At which strain along [010] under uniaxial stress does the volume per atom of HfTi3O8 (C2/m) come to 10.832 Å³, give or take 0.010 Å³? We answer this with PET-MAD-S 1.6 runs in UPET. The available settings are limited to -3, -1.5, 0, +1.5 and +3 %, and the answer must be sought among these.

The first run, at 0 %, gives 10.928 Å³. The value so far is too high. Since stretching a crystal usually gives it more volume, the next run uses -1.5 %, which gives 10.871 Å³. From a straight line through the two latest results, the target should be near -2.5 %. At -3 %, the closest option, the result is 10.811 Å³. The target of 10.832 Å³ falls between the results for -3 % and -1.5 %, two neighbouring settings, but neither is within the tolerance. The closest is -3 %, at 10.811 Å³. A straight line between the two results reaches 10.832 Å³ at about -2.5 %.